Among 11 crystals that contain oxygen, we look for one with a band gap of 3.711 eV, within 0.100 eV. Each candidate is calculated in turn, using HSE06 in VASP 6.6.1. The crystal structures had been relaxed beforehand with a different method, PBEsol. As a guide, the following table lists the mean atomic mass of each candidate, which is known beforehand.

```
candidate,mean atomic mass (u)
ZrTiO4 (Pnc2),33.8
Li2TiSiO5 (P4/nmm),18.9
BaSrTiSnO6 (P4mm),48.8
SrZrTiPbO6 (Pmm2),53.0
Cs3CuO (P6_3/mmc),95.7
YCO (C2/m),39.0
Ba2MnFeO6 (P4/mmm),48.1
BaHfAl2O6 (R32),46.6
Al2GaInO6 (P-3m1),33.5
TaCuO3 (Cmcm),58.5
LaVO4 (I4_1/amd),42.3
```

For crystals that contain oxygen, previous results suggest that the band gap is mostly smaller where the mean atomic mass is higher. The choice is guided by this.

For the first candidate, Cs3CuO, the calculation gives 2.433 eV.

Since this falls short, we choose a candidate with a lower mean atomic mass, namely TaCuO3 (58.5 u). Its result is 2.610 eV.

That is too low, so next we take a crystal with a lower mean atomic mass: BaHfAl2O6, whose mean atomic mass is 46.6 u. It gives 4.723 eV.

A straight line through the last two results puts the target at a mean atomic mass of about 52.3 u. Of the candidates left, SrZrTiPbO6 comes nearest (53.0 u), and it gives 3.666 eV.

The search is therefore over: this crystal meets the requirement.